**Crystals of three elements selected by maximum zone-centre phonon frequency without LO shift**

Among 9 crystals of three elements, one with a maximum zone-centre phonon frequency without LO shift of 773.5 cm⁻¹ within 20.0 cm⁻¹ is sought. Candidates are calculated one after another using PBE in the unnamed code.

From earlier calculations, the candidates have the following values of mean nearest-neighbour distance.

| candidate | mean nearest-neighbour distance (Å) |
|---|---|
| InCuF4 (Cmmm) | 2.1444 |
| Sc3Ga5N8 (P3m1) | 1.9955 |
| ZrHfN2 (Pmmn) | 2.2763 |
| Sn3TeS2 (P-3m1) | 2.9797 |
| WMoSe6 (P4mm) | 2.3528 |
| SrClF (P4/nmm) | 2.7213 |
| AlSbAs2 (P-4m2) | 2.5778 |
| MoSiC2 (P6_3mc) | 1.9371 |
| ZrTiO4 (Cmmm) | 2.0047 |

Among crystals of three elements, a larger mean nearest-neighbour distance has in earlier results mostly gone together with a lower maximum zone-centre phonon frequency without LO shift, and the selection follows this relation.

Sn3TeS2 is taken first and gives 210.4 cm⁻¹.

The value lies below the target. The search therefore moves to ZrTiO4, with a smaller mean nearest-neighbour distance of 2.0047 Å, and obtains 761.6 cm⁻¹.

This crystal thus meets the target of 773.5 cm⁻¹ within the tolerance and ends the search after two runs.